The aim of this part of the work was to locate the share of Si replaced by Ge for which the density of Si (diamond) equals 5.04 g/cm³ within a tolerance of 0.10 g/cm³. The calculations were carried out with Tersoff in LAMMPS 22 Jul 2025. Since runs are possible only at 0, 25, 50, 87.5 and 100 %, the answer is restricted to these values.

The first calculation, at 100 %, gives 5.33 g/cm³. With the first run at the edge of the range giving too high a value, the search could continue in one direction only, and the run at 87.5 % then gave 5.00 g/cm³. This value lies within the tolerance, so the search was complete after two runs. Interpolation between the existing runs indicates that exactly 5.04 g/cm³ corresponds to a setting of about 89.0 %.